# Choosing the biaxial strain in the (0001) plane at which AlGaAsN (P3m1) attains a required strain normal to the plane

This section looks for the biaxial strain in the (0001) plane at which the strain normal to the plane of AlGaAsN (P3m1) comes to -0.72 % (to within 0.09 %). The calculations use PBEsol in VASP 6.6.1. Calculations can be run only at the following settings: -1.6, -0.8, +0.8 and +1.6 %.

The first run, at -0.8 %, gives 0.47 %.

The value so far is too high. Since a crystal that is stretched in a plane usually gets thinner across it, the next setting to try is +0.8 %, which gives -0.46 %.

A linear estimate from the last two runs puts the target at roughly +1.25 %. We therefore run at +1.6 %, the closest available setting, and obtain -0.90 %.

The search ends without a setting that fits. Between +0.8 % and +1.6 %, which sit next to each other among the available settings, the results bracket -0.72 % but both miss the tolerance. The nearer one is +1.6 %, giving -0.90 %, and a straight-line estimate places the target at about +1.27 %.